## Finding the biaxial strain in the (0001) plane that gives SiC (P3m1) the band gap we want

I searched for the biaxial strain in the (0001) plane at which the band gap of SiC (P3m1) is 1.94 eV, give or take 0.01 eV, using PBE in SIESTA. For the geometries, I used structures relaxed with PBEsol. Runs are possible at 0, +1.2, +2.4 and +3.6 % and at no setting in between.

Starting at 0 %, the calculation gave 2.00 eV.

After the first result came back too high at an end of the range, the search could only go one way. +2.4 % was next in line and returned 1.85 eV.

A straight line through the last two runs reaches the target at about +1.0 %. The nearest setting available is +1.2 %, which gave 1.94 eV.

Since that falls inside the tolerance, no further runs were needed. In total it took three runs.

For reference, here are all of these runs in a table, in the order they were done.

```
strain (%)  band gap (eV)
0                    2.00
2.4                  1.85
1.2                  1.94
```